Which biaxial strain in the (0001) plane gives AlGaIn2N4 (P3m1) a volume per atom of 13.13 Å³, within 0.03 Å³? Each run is a PBEsol calculation in VASP 6.6.1. Only the settings -1.6, -0.8, 0, +0.8 and +1.6 % are open for runs.

Starting at -0.8 %, the result is 13.01 Å³.

The last result is too low, and stretching a crystal usually gives it more volume. The next run therefore uses +0.8 % and gives 13.30 Å³.

On a straight line through the last two runs, the target falls at about -0.14 %. The run at 0 %, closest to that, gives 13.15 Å³.

That lies close enough to the target of 13.13 Å³, and the search stops here after three runs.